AgAuF4 (I4/mcm) and the biaxial strain in the (001) plane needed for a target volume per atom

We look for the biaxial strain in the (001) plane that brings the volume per atom of AgAuF4 (I4/mcm) to 14.662 Å³, within 0.030 Å³, using vdW-DF-cx calculations in SIESTA 5.4.2. Each candidate setting must come from this list: -2, -1, 0, +1 and +2 %.

We start at 0 % and obtain 14.803 Å³. The value so far is too high. Since stretching a crystal usually gives it more volume, the next run moves to −1 %, which gives 14.646 Å³. The value falls inside the tolerance around the target, which ends the search after two runs.